**The median optical transition energy of Mg3BN3 (P4/mmm) as a function of biaxial strain in the (001) plane: search for the target value**

At which biaxial strain in the (001) plane does the median optical transition energy of Mg3BN3 (P4/mmm) come to 8.973 eV, within 0.020 eV? This is answered by HSE06 calculations carried out in VASP. Runs are restricted to -2, -1, 0, +1 and +2 %, and no other settings can be used.

The first run, at 0 %, gives 9.088 eV.

Too high. A second run at -2 % is needed to establish the direction and gives 9.248 eV.

A straight line through the last two runs reaches the target at about +1.4 %. The nearest available setting is +1 %, which gives 9.009 eV.

Continuing in the same direction, a run at +2 % gives 8.923 eV.

The target of 8.973 eV is bracketed by the adjacent settings +1 % and +2 %, neither of which is close enough. The best available result is therefore 9.009 eV, from +1 %. A straight line between the two results reaches 8.973 eV at approximately +1.4 %.